Adjustment of thickness of a film with (11-20) faces to reach a specified ionisation energy for Cd2PI (P3m1)

For Cd2PI (P3m1), the thickness of a film with (11-20) faces yielding an ionisation energy of 6.206 eV to within 0.040 eV is sought. PBE0@PBE calculations with GPAW 26.7.0 are used for this purpose. Prior to these calculations, all structures were relaxed with PBEsol. Calculations were restricted to 4.3, 6.5, 8.7 and 10.9 Å.

The first run, at 8.7 Å, gives 6.086 eV. Being too low, this value is followed by a second run at 10.9 Å, which is needed to determine the direction of change and gives 5.799 eV. The last step went in the wrong direction, so 6.5 Å, on the other side, is tried next, giving 6.186 eV. The target of 6.206 eV is thus met within the tolerance, and no further runs were required.